# Searching crystals of space group P6_3/mmc for a target elastic constant C11

Which of 11 crystals of space group P6_3/mmc has an elastic constant C11 of 245.3 GPa, within 8.0 GPa? Each candidate is calculated in turn. The calculations use MACE-MPA-0 in MACE 0.3.16. Earlier calculations give the mean nearest-neighbour distance of each candidate. The table lists them.

```
candidate  mean nearest-neighbour distance (Å)
Si                                       2.368
ZrAlNi2                                  2.522
LiSiPb                                   2.928
ThHfPd6                                  2.841
In2CuSn3                                 2.868
ScHfSi                                   2.778
BaZrTe3                                  3.111
Zr2TiN                                   2.479
In2Cu2O5                                 2.029
AlW4C3                                   2.212
ThPd3                                    2.898
```

Earlier results for crystals of space group P6_3/mmc show a trend. Those with a larger mean nearest-neighbour distance mostly have a lower elastic constant C11. This guides the choice. The rule applies only to crystals of space group P6_3/mmc. The search starts with LiSiPb. The result is 41.0 GPa. The value falls short. A smaller mean nearest-neighbour distance should help. AlW4C3 has 2.212 Å and gives 402.2 GPa. The last two results suggest, on a straight line, a mean nearest-neighbour distance of about 2.523 Å. The nearest candidate still open is ZrAlNi2 (2.522 Å). Its result is 246.6 GPa. This is the crystal sought. The search is complete.